The search covers 10 crystals that contain calcium and seeks a maximum zone-centre phonon frequency without LO shift of 317.39 cm⁻¹, within 4.00 cm⁻¹, using rev-vdW-DF2 in CP2K 2026.2 for one candidate after another. The following table gives the mean nearest-neighbour distance of each candidate from earlier calculations.

```
candidate,structure,mean nearest-neighbour distance (Å)
CaPt2,cubic Laves,2.870
CaSe,rock salt,2.959
CaYSbS,P4/mmm,2.982
Cs2Ca2BrCl5,Cmmm,2.935
Rb2Ca2BrCl5,Cmmm,2.894
Ca2SiO4,I4/mmm,1.953
CaBrCl,Cmmm,2.782
CaF2,fluorite,2.374
Ca3Te2Se,P-6m2,3.102
K2Ca2BrCl5,Cmmm,2.837
```

Earlier results for crystals that contain calcium show that those with a larger mean nearest-neighbour distance mostly have a lower maximum zone-centre phonon frequency without LO shift. This guides the choice of candidates. The search starts with Ca2SiO4, whose maximum zone-centre phonon frequency without LO shift comes out at 745.38 cm⁻¹. Since the value lies above the target, the search picks Rb2Ca2BrCl5, whose mean nearest-neighbour distance of 2.894 Å is larger. It gives 284.16 cm⁻¹. By a linear estimate, the target corresponds to a mean nearest-neighbour distance of about 2.826 Å. Of the candidates left, K2Ca2BrCl5 with 2.837 Å comes closest and returns 286.83 cm⁻¹. Too low. A candidate with a smaller mean nearest-neighbour distance follows, namely CaBrCl at 2.782 Å, and yields 236.23 cm⁻¹. The step to CaBrCl goes the wrong way despite the rule of thumb. The mean nearest-neighbour distance guides the search only roughly. Since the value lies below the target, the search picks CaF2, whose mean nearest-neighbour distance of 2.374 Å is smaller. It gives 315.15 cm⁻¹. The crystal therefore fits the target, which ends the search.